The aim was to find which of 10 films with (001) faces had an ionisation energy of 5.540 eV, within 0.200 eV. The ionisation energy was calculated for one candidate at a time with PBEsol in VASP.

The mean nearest-neighbour distance of each candidate was known from earlier calculations and is listed below.

\begin{tabular}{lrrr}
\hline
candidate & crystal structure & film & mean nearest-neighbour distance (Å) \\
\hline
In2O3(001) & C2/c & 7.9 Å & 2.032 \\
Li3Cu2Br5(001) & – & 14 Å, Cu at the surface & 2.574 \\
TiGeO4(001) & P-42\_1m & 5.9 Å & 1.791 \\
TaAlO4(001) & P2/c & 4.9 Å & 1.833 \\
NaPF6(001) & Fm-3m & 3.9 Å & 1.706 \\
BaO(001) & rock salt & 8.4 Å & 2.684 \\
Sc2GaN3(001) & I4/mmm & 6.6 Å & 2.099 \\
MgHf2O5(001) & Cmcm & 10.4 Å & 1.954 \\
NaSbO2(001) & C2/c & 4.4 Å & 2.034 \\
ZrO2(001) & – & 8 Å, Zr at the surface & 2.006 \\
\hline
\end{tabular}

For films with (001) faces, earlier results indicated that the ionisation energy is mostly lower where the mean nearest-neighbour distance is larger. This was used to pick candidates. The search started from TaAlO4(001), which gave 6.807 eV. To bring the value down, a larger mean nearest-neighbour distance was needed. NaSbO2(001), with a mean nearest-neighbour distance of 2.034 Å, came next and gave 4.938 eV. From the last two results, a straight line pointed to a mean nearest-neighbour distance of about 1.969 Å. The remaining crystal closest to this was MgHf2O5(001), with 1.954 Å. Its result was 5.433 eV. The value was within the tolerance, so this crystal was taken as the result of the search.